At which biaxial strain in the (001) plane does the band gap of Sr2MnO4 (I4/mmm) come to 0.49 eV? The tolerance is 0.01 eV. Runs are done with PBE in VASP. Calculations can be done for -0.8, 0, +0.8 and +1.6 % and for no other settings.

Run 1, at 0 %: 0.56 eV.

Above target. With one point the trend is unknown, so +0.8 % is tried next. Result: 0.49 eV.

The target was 0.49 eV. This result is within the tolerance. No further runs are needed.